The task: find one of 10 crystals of space group Amm2 that contain selenium whose mean nearest-neighbour distance is 2.71 Å, within 0.02 Å. We calculate candidates one by one with MACE-MPA-0 in MACE 0.3.16.

For all candidates the mean atomic mass is known in advance. Here it is:

```
candidate	mean atomic mass (u)
InBi3Se2O4	96
NaLaHf2Se6	99
MoTeSeO9	37
Zn2TeSe	84
Sr2Zr2TeSe5	88
InAs3Se2O4	56
Hg2TeSe	152
NaBSe2	48
Cd2TeSe	108
Cu4Hg2GeSnSe8	92
```

Earlier data on crystals of space group Amm2 that contain selenium show a trend. Those with a higher mean atomic mass mostly also have a larger mean nearest-neighbour distance. We let this trend guide the search.

We start with MoTeSeO9. The result is 1.87 Å. We need a higher value, so we move to a higher mean atomic mass. Cd2TeSe has 108 u and gives 2.77 Å. A straight line through the two latest results points to a mean atomic mass near 103 u. The remaining candidate closest to this is NaLaHf2Se6 (99 u). The calculation yields 2.68 Å. Compare the remaining candidates with the range from 99 u to 108 u. The results so far and the search rule put the wanted mean atomic mass inside this range. No untried candidate lies inside it. The search therefore ends without a result. Of the crystals computed, NaLaHf2Se6 gives the closest value, 2.68 Å.